Which of 13 crystals of space group Pmm2 has a transverse speed of sound of 4.695 km/s, within 0.100 km/s? The transverse speed of sound is calculated with SevenNet-l3i5 in SevenNet, one candidate at a time.

Each candidate's mean atomic mass is known from the start and appears in the following table.

| candidate | mean atomic mass (u) |
|---|---|
| Au3Pd3Sn2 | 143.45 |
| BaCaZr2O6 | 45.59 |
| Zn2Be2TeSe3 | 64.16 |
| TaNbNi6 | 78.25 |
| Cd4Te3S | 108.06 |
| VMoN2 | 43.73 |
| In4SbAsP2 | 89.74 |
| IrRu11 | 108.67 |
| CrMoC2 | 42.99 |
| Cu3Pd3Sn2 | 93.41 |
| Ag3Pd3Sn2 | 110.04 |
| TiCrN2 | 31.97 |
| Ti2TaWSi4 | 71.61 |

Within crystals of space group Pmm2, the transverse speed of sound has mostly been lower where the mean atomic mass is higher, according to earlier results. This rule, limited to crystals of space group Pmm2, steers the choice of candidates.

The first candidate is BaCaZr2O6, with a transverse speed of sound of 3.419 km/s.

The value is too low. A lower mean atomic mass should help, so TiCrN2 (31.97 u) is next. Its result is 4.868 km/s.

The last two points, on a straight line, reach the target at a mean atomic mass near 33.60 u. The nearest candidate still untried is CrMoC2 (42.99 u), which gives 4.744 km/s.

This crystal is the one that was looked for, so the search ends here.